Selection of crystals of space group R3m that contain oxygen by Young's modulus

The question addressed here is which of 9 crystals of space group R3m that contain oxygen has a Young's modulus of 80 GPa, within 2 GPa. The Young's modulus is calculated for one candidate at a time with r2SCAN in VASP. For each candidate the mean nearest-neighbour distance is known from prior calculations, as set out below.

```
candidate	mean nearest-neighbour distance (Å)
RbBrO3	1.9497
RbClO3	1.8049
Sn4S7O	2.4295
LaSbO3	2.0444
CsClO3	1.8378
KClO3	1.7688
RbIO3	2.0705
MgHfO3	1.9850
ScSbO3	2.0130
```

The choice of candidates rests on earlier findings for crystals of space group R3m that contain oxygen, according to which their mean nearest-neighbour distances and Young's moduli mostly increase together.

For MgHfO3, the first candidate, the Young's modulus is found to be 68 GPa. As the result is too low, RbIO3 is chosen next, its mean nearest-neighbour distance of 2.0705 Å being larger. It produces 43 GPa. For RbIO3, the result moved away from the target in spite of the rule of thumb. Evidently the mean nearest-neighbour distance is not all that matters, and further candidates are considered. Since the value falls short of the target, the search turns to a crystal with a larger mean nearest-neighbour distance, namely Sn4S7O (2.4295 Å). The result is 81 GPa. The target is reached with Sn4S7O, at 81 GPa, after three runs in total.